Finding a suitable density among crystals that contain arsenic

The aim is to find, among 9 crystals that contain arsenic, a crystal with a density of 6.111 g/cm³, allowing 0.080 g/cm³. Calculations with PET-OMat-S+D3(BJ) in UPET are done for one candidate after another.

Each candidate's mean atomic mass, known beforehand, appears in the table below.

```
candidate    structure  mean atomic mass (u)
GaIn2SbAs2          Cm                 95.16
In3As2P         P6_3mc                 87.55
AlInAsP            R3m                 61.92
Sb3AsTe4Se2        R3m                110.85
SbAsS2I2        P2_1/m                 85.77
AlBAs2            P3m1                 46.91
B4AsN3           P-6m2                 20.02
In3As2P           P3m1                 87.55
SbAsTeSe2          R3m                 96.44
```

The choice of candidates is guided by earlier results for crystals that contain arsenic, in which a higher mean atomic mass usually came with a higher density.

A first calculation on SbAsS2I2 yields 5.104 g/cm³.

This is too low, so a crystal with a higher mean atomic mass is chosen next: SbAsTeSe2, with a mean atomic mass of 96.44 u. It gives 6.160 g/cm³.

With 6.160 g/cm³, SbAsTeSe2 meets the target of 6.111 g/cm³, and the search ends after two runs.